Setting the biaxial strain in the (110) plane to obtain a target mean nearest-neighbour distance for ScNbSn4 (I422)

In this exercise we ask at which biaxial strain in the (110) plane the mean nearest-neighbour distance of ScNbSn4 (I422) reaches 2.946 Å, within 0.002 Å. We answer the question with MACE-MPA-0 calculations in MACE 0.3.16. Only -1.5, -0.75, 0, +0.75 and +1.5 % are available as settings for the runs, and any answer must be chosen from among them.

Our first run is at 0 %, and it comes out at 2.965 Å.
Since the value is too high and stretching a crystal usually moves its atoms apart, there is no need to test settings on the other side. The next run, at -0.75 %, produces 2.956 Å.
A linear estimate from the last two runs puts the target at roughly -1.58 %. The nearest setting available is -1.5 %, which gives 2.946 Å.
That is close enough to the target of 2.946 Å, and the search stops after three runs.